**Search over strain along [110] under uniaxial stress for a target uniaxial stress in HfTiN2 (P4/mmm)**

We run UPET 0.3.1 with PET-OMat-S at several values of the strain along [110] under uniaxial stress until the uniaxial stress of HfTiN2 (P4/mmm) lies within 0.70 GPa of −3.78 GPa. We restrict the calculations to the settings -1.6, -0.8, +0.8 and +1.6 %, since the setup admits no others.

We start at +0.8 % and obtain 3.50 GPa. So far the value is too high. We know that more stretching needs more tensile stress. The next run therefore uses −0.8 % and returns −3.88 GPa. With this result inside the tolerance around the target of −3.78 GPa, the search concludes after two runs. Interpolating between the runs, we place exactly −3.78 GPa at about −0.778 %.